Picking a crystal with a set minimum direct gap from crystals that contain antimony

Among 11 crystals that contain antimony, which one reaches a minimum direct gap of 0.70 eV, within 0.05 eV? Candidates are calculated one by one with r2SCAN in GPAW 26.7.0. The crystal structures had been relaxed with PBE before these calculations.

Each candidate's mean atomic mass is already available and listed here.

\begin{tabular}{lrr}
\hline
candidate & structure & mean atomic mass (u) \\
\hline
AlGaSbAs & P3m1 & 73.3 \\
FeSbO3 & R3c & 45.1 \\
AlGaSbP & Pmm2 & 62.4 \\
NaMgSb & P4/nmm & 56.4 \\
GaAlSb2 & R3m & 85.1 \\
K3Sb & P6\_3/mmc & 59.8 \\
B4SbAsP2 & Cm & 37.7 \\
K2Sn2SbP & P3m1 & 78.1 \\
GaBSbAs & R3m & 69.3 \\
Ga4SbAsP2 & Cm & 67.2 \\
Al4Ga2Sb4AsP & P3m1 & 70.0 \\
\hline
\end{tabular}

To pick the next candidate, it helps that earlier results for crystals that contain antimony show the minimum direct gap mostly falling as the mean atomic mass rises: a higher mean atomic mass tends to mean a smaller minimum direct gap.

For AlGaSbAs, the first candidate, the calculation gives 0.61 eV. With the last result too low, Al4Ga2Sb4AsP follows (mean atomic mass 70.0 u, which is lower), and it gives 0.47 eV. That moved away from the target for Al4Ga2Sb4AsP, so the rule based on mean atomic mass clearly has limits. With the last result too low, AlGaSbP follows (mean atomic mass 62.4 u, which is lower), and it gives 0.68 eV. Close enough: this is the crystal that was wanted.